Here we search among 13 crystals that contain magnesium for a crystal with an effective electron mass of 0.39 mₑ, give or take 0.01 mₑ. Each candidate is calculated separately with PBE in FLEUR. Before these calculations, the crystal structures had already been relaxed with a different method, PBEsol.

The table below lists the band gap of all candidates, taken from calculations done earlier.

| candidate | structure | band gap (eV) |
|---|---|---|
| MgCdSe2 | R-3m | 0.6 |
| MgF2 | fluorite | 6.5 |
| Mg2SeS | R-3m | 2.0 |
| SrMg2N2 | P-3m1 | 1.9 |
| MgZnO2 | P4/mmm | 1.7 |
| K2MgH2F2 | I4/mmm | 4.7 |
| Mg3AsP | Cmme | 0.5 |
| MgO | rock salt | 4.7 |
| MgPb2Br6 | P-31m | 2.2 |
| Mg6AsP3 | R-3m | 0.6 |
| MgGeO3 | Pnma | 3.1 |
| RbLiMgF4 | P4/mmm | 5.6 |
| MgCd2Te3 | P3m1 | 1.1 |

Earlier work on crystals that contain magnesium shows a trend that helps here, since a larger band gap tends to come with a larger effective electron mass. Following this trend, we can pick the next candidate more sensibly.

We begin with MgCd2Te3, whose effective electron mass comes out as 0.10 mₑ. Since the result is too low, the next candidate should have a larger band gap. K2MgH2F2, at 4.7 eV, gives 0.70 mₑ. A linear estimate from the last two results gives a band gap of about 2.8 eV. The closest remaining candidate is MgGeO3, at 3.1 eV. The result is 0.39 mₑ. Since this result falls within the tolerance, we have found the crystal that matches 0.39 mₑ, after three runs.